The task is to find the biaxial strain in the (0001) plane at which Ga6In2Se5S3 (P3m1) has a band gap of 1.25 eV, within 0.02 eV. I use revPBE+D3 calculations in GPAW for it. The structures come from an earlier relaxation with r2SCAN+D3(BJ), not with the method used here. Keep in mind that the setup allows -2.25, -1.5, -0.75 and 0 % and nothing else.

The first run, at -0.75 %, gives 0.95 eV.

Too low so far, and one point does not show which way to move. A second run at 0 % gives 0.82 eV.

A straight line through the last two results points to about -2.48 %. I run -2.25 %, the closest setting available, and it gives 1.24 eV.

It falls within the tolerance, which ends the search after three runs.